In this exercise, we look for the pressure at which LaTi2BiO6 (P4/mmm) has a density of 7.562 g/cm³, to within 0.020 g/cm³. The calculations use PBEsol in VASP. The settings you can choose from are 0, 4, 8 and 12 GPa, and nothing in between can be run.

Our first run is at 12 GPa. The result is 7.829 g/cm³. We move to 8 GPa, since the value so far is too high and pressure raises the density. This run gives 7.696 g/cm³. Drawing a straight line through the last two results, we expect the target at about 4.0 GPa. We run at the closest available setting, 4 GPa, and get 7.554 g/cm³. This lies within the tolerance of the target, so no further runs are needed.